Here we search among 11 crystals of space group P6_3/mmc for one with a maximum zone-centre phonon frequency without LO shift of 1126.6 cm⁻¹, within 20.0 cm⁻¹. Each candidate is calculated in turn with r2SCAN in VASP 6.6.1.

The table below lists the known mean atomic mass of each candidate.

| candidate | mean atomic mass (u) |
|---|---|
| TaSi | 105 |
| GaAuO2 | 75 |
| Pd | 106 |
| TaC | 96 |
| TaSn | 150 |
| MoN2 | 41 |
| KHgSb | 120 |
| SrAlSn | 78 |
| Pt | 195 |
| TiSn | 83 |
| TaGe | 127 |

To choose the next candidate, we rely on a trend seen in earlier results for crystals of space group P6_3/mmc: a higher mean atomic mass mostly comes with a lower maximum zone-centre phonon frequency without LO shift.

We start with Pd, which gives 219.5 cm⁻¹. The value is too low. MoN2 has a lower mean atomic mass, namely 41 u, so it comes next, giving 1127.5 cm⁻¹. Its value matches the target of 1126.6 cm⁻¹ within the tolerance, so this is the crystal the search was meant to find.